The aim is to find which of 11 crystals of three elements has a maximum zone-centre phonon frequency without LO shift of 389 cm⁻¹, within 9 cm⁻¹. The maximum zone-centre phonon frequency without LO shift is calculated for one candidate at a time with PET-OMat-S+D3(BJ) in UPET. The mean nearest-neighbour distance of each candidate is known from earlier calculations and is listed in the table below.

| candidate | structure | mean nearest-neighbour distance (Å) |
|---|---|---|
| CaCdCl4 | C2/m | 2.6771 |
| Hf2As2S | P-3m1 | 2.6193 |
| TaSbCl8 | P2 | 2.3679 |
| In8Se5S3 | Pm | 2.5938 |
| Li8HfO6 | R-3 | 1.9092 |
| TaAsCl8 | P2 | 2.3140 |
| PbTiO3 | cubic perovskite | 2.1354 |
| WMo3S8 | P-6m2 | 2.3998 |
| In8Se5S3 | Cm | 2.5932 |
| Sb6Te7Se2 | C2/m | 2.9282 |
| Mg2PI | R-3m | 2.7140 |

Among crystals of three elements, a larger mean nearest-neighbour distance has mostly come with a lower maximum zone-centre phonon frequency without LO shift in earlier results. The search used this to decide which candidate to try. PbTiO3 is calculated first, with a result of 480 cm⁻¹. Since the value is too high, the next candidate is TaAsCl8, with a larger mean nearest-neighbour distance of 2.3140 Å. Its result is 393 cm⁻¹. The search stopped here, since this crystal gives the required value within the tolerance.